The lattice parameter a of WMoSeS3 (single layer) as a function of the share of S replaced by Te

Our aim is a lattice parameter a of 3.4080 Å for WMoSeS3 (single layer), within 0.0200 Å, by choosing the share of S replaced by Te. We find the right setting through Stillinger-Weber calculations done with LAMMPS 22 Jul 2025. For this question, results are available only for 0, 33.3, 66.7 and 100 %.

Our starting point is 0 %. There the result is 3.1726 Å.

Since the first run sat at an extreme setting and gave too low a value, only one direction is left to search. The next run used 66.7 %. It gave 3.3981 Å.

With this, the target of 3.4080 Å is met within the tolerance, and we stop.